### WMoTe2S2 (single layer): finding the share of S replaced by Se that gives the wanted lattice parameter a

The task: find the share of S replaced by Se at which WMoTe2S2 (single layer) has a lattice parameter a of 3.3990 Å, within 0.0040 Å. We use PET-OMat-S in UPET for each run. The calculations can be done at 0, 25, 50, 75 and 100 %. No other settings are available.

Our first setting is 100 %. It gives 3.4390 Å. The first run sat at one end of the settings, and the value was too high. There is nowhere to go but the other way. So the next run uses 50 %, which gives 3.3982 Å. That falls within the tolerance. We are done after two runs.